I searched 10 crystals of space group P4/mmm that contain ruthenium for a linear thermal expansion coefficient at 300 K of 10.3 ×10⁻⁶/K, allowing 0.1 ×10⁻⁶/K. The calculations were made with PBEsol in Quantum ESPRESSO 7.5, one candidate after another. Earlier calculations provide the shear modulus for all of the candidates, which I list here.

| candidate | shear modulus (GPa) |
|---|---|
| TiRu2Si | 138 |
| ScZrRu2 | 81 |
| IrRu | 249 |
| Sc2CuRu | 57 |
| PdRu | 128 |
| Al2NiRu | 109 |
| RuOsSi2 | 130 |
| Ti2BeRu | 88 |
| CoRuSi2 | 89 |
| NbAlRu2 | 119 |

Among crystals of space group P4/mmm that contain ruthenium, a higher shear modulus has mostly gone together with a smaller linear thermal expansion coefficient at 300 K in earlier results, and this guided the search.

1. The first calculation, for Ti2BeRu, gave 7.4 ×10⁻⁶/K.
2. To bring the value up, the next crystal needed a lower shear modulus. I took Sc2CuRu, with 57 GPa, and the result was 10.3 ×10⁻⁶/K.

This is the crystal sought. The search took two runs in total.